Using VASP with r2SCAN, we search for the biaxial strain in the (010) plane at which the mean nearest-neighbour distance of SiGe7 (Cm) equals 2.450 Å within 0.003 Å. The set of available settings is limited to -2, -1, 0, +1 and +2 %.

Starting at 0 %, we obtain 2.427 Å.

Our value is too low. It is known that stretching a crystal usually moves its atoms apart, so the search continues with +2 %. This gives 2.451 Å. With 2.451 Å at +2 %, the target is met, after two runs in all.